For Mg2SeS (Pmmn), we search for the thickness of a film with (010) faces that brings the electron affinity to 2.665 eV. A result within 0.008 eV counts as a match. The method is SCAN, and the program is VASP. The relaxation of the structures was done beforehand, with PBEsol. The runs are limited to 5.3, 10.6, 16 and 21.3 Å.

The first result, at 5.3 Å, is 2.506 eV.

The search started at one end of the range, and the result was too low. That leaves only the settings on one side. I chose 16 Å for the next run. The result was 2.684 eV.

One of the runs at 5.3 Å and 16 Å is too high and one is too low. So we choose 10.6 Å, between them. The result is 2.665 eV.

This is within the tolerance of the target, so the search ends.